# Finding the biaxial strain in the (0001) plane that gives MgZnSn2O6 (R3) a chosen band gap

The task here is to find the biaxial strain in the (0001) plane that brings the band gap of MgZnSn2O6 (R3) to 3.4 eV, with a tolerance of 0.1 eV. The answer comes from calculations with HSE06@PBE using GPAW 26.7.0. These calculations start from structures that had been relaxed with PBEsol, not with the method used for the values themselves. Calculations are available only at the following settings: -2.4, -1.2, 0, +1.2 and +2.4 %.

A first run at 0 % yields 3.8 eV. The value is too high. Since one run cannot tell us in which direction to move, we try a second setting, −2.4 %, and obtain 4.0 eV.

This takes us further from the target. A run on the other side, at +1.2 %, gives 3.6 eV. From a straight line through the two most recent results, the target lies at about +3.0 %. So the next run is at +2.4 %, the nearest available setting. It gives 3.4 eV. This lies close enough to the target, and we stop here.